At what share of Cl replaced by Br does the formation energy of Cs2NaLaCl6 (Fm-3m) come to -2.13 eV/atom (within 0.01 eV/atom)? To find out, we ran SevenNet-l3i5+D3(BJ) calculations in SevenNet. Only a fixed set of settings is available for runs, namely 0, 33.3, 66.7, 83.3 and 100 %.

Our first run is at 33.3 %, with a result of -2.23 eV/atom.

That is too low, and from one run we cannot tell which way to go, so the second run is at 83.3 %. It gives -2.13 eV/atom.

This falls inside the tolerance, so the search is finished.